Which of the 9 crystals of space group I4/m has a mean nearest-neighbour distance of 2.464 Å, to within 0.020 Å? Calculations with MACE-MPA-0 in MACE 0.3.16 answer this, taking one candidate at a time. Known mean atomic mass of the candidates:

```
candidate  mean atomic mass (u)
La2ScRuO6                 51.98
Sc2ZnGeO6                 32.39
La2TiPbO6                 62.89
Ba4CaO5                   66.94
Ca2LaTaO6                 49.60
Al4Co                     33.37
Ba4MgO5                   65.36
Ba4SrO5                   71.69
Sr2ZrTiO6                 41.03
```

In earlier results for crystals of space group I4/m, the mean nearest-neighbour distance mostly rises with the mean atomic mass: a higher mean atomic mass goes with a larger mean nearest-neighbour distance. The candidates are chosen accordingly.

The first run, on Ca2LaTaO6, yields 2.139 Å. The value is below the target, which calls for a higher mean atomic mass. Ba4MgO5, at 65.36 u, gives 2.462 Å. This is the crystal sought. The search is complete after two runs.